# Screening of sheets that contain iodine for a chosen in-plane Young's modulus

The task was to identify, among 9 sheets that contain iodine, a crystal with an in-plane Young's modulus of 74 N/m ± 1 N/m. I calculated candidates one by one using PBEsol in VASP 6.6.1. The table below gives the mean nearest-neighbour distance of each candidate, taken from earlier calculations.

| candidate | mean nearest-neighbour distance (Å) |
|---|---|
| ZnHgI4 | 2.8503 |
| CaI2 | 3.1103 |
| CrGaS2I2 | 2.5018 |
| ZnI2 | 2.8163 |
| GeI2 | 2.9771 |
| SnI2 | 3.1638 |
| PbI2 | 3.2145 |
| PbIF | 2.8027 |
| GeIBr | 2.8605 |

I guide the choice by a trend seen in earlier results for sheets that contain iodine: those with a larger mean nearest-neighbour distance mostly have a lower in-plane Young's modulus.

1. Starting candidate: ZnHgI4, result 18 N/m.
2. To bring the value up, I picked CrGaS2I2, with a smaller mean nearest-neighbour distance (2.5018 Å), and got 73 N/m.

This is the crystal the search was meant to find, and no further candidates need checking.